**Screening films that contain carbon for a target ionisation energy**

This section searches 14 films that contain carbon for one with an ionisation energy of 4.087 eV, within 0.100 eV, calculating one candidate at a time with PBEsol in VASP. From earlier calculations, the band gap of every candidate is already known, as listed below.

| candidate | crystal structure | film | band gap (eV) |
|---|---|---|---|
| VInC2(11-20) | R3m | 6.8 Å | 0.2 |
| Al6SeC3S2(10-10) | – | 10 Å, Al at the surface | 1.5 |
| BaCO3(100) | C2/m | 13.5 Å | 3.9 |
| SiC(11-20) | wurtzite | 6.2 Å, H-capped | 3.3 |
| Sc3C2F(11-20) | P-3m1 | 6.6 Å | 0.7 |
| GeSnPbC(11-20) | R3m | 8.1 Å | 0.3 |
| PbCO3(010) | Pnma | 5.2 Å | 3.8 |
| Cs2PtC2(11-20) | P-3m1 | 11.2 Å | 0.9 |
| BPC2(110) | P222_1 | 14.3 Å | 0.4 |
| Si5C(100) | I-4m2 | 5.3 Å, H-capped | 0.2 |
| Ag2CO3(001) | P2_1/m | 4.9 Å | 1.5 |
| ZnSiCS(11-20) | R3m | 6.6 Å | 1.1 |
| Li4PC2N3(110) | Amm2 | 4.0 Å | 3.4 |
| HfSiC2(11-20) | R3m | 11.5 Å | 0.5 |

For films that contain carbon, earlier results point to a trend: a larger band gap mostly comes with a higher ionisation energy. The choice of candidates follows it.

A first calculation, for BPC2(110), yields an ionisation energy of 5.079 eV. This is too high, so a crystal with a smaller band gap comes next: VInC2(11-20), whose band gap is 0.2 eV. It gives 4.087 eV. The target is met by VInC2(11-20), at 4.087 eV.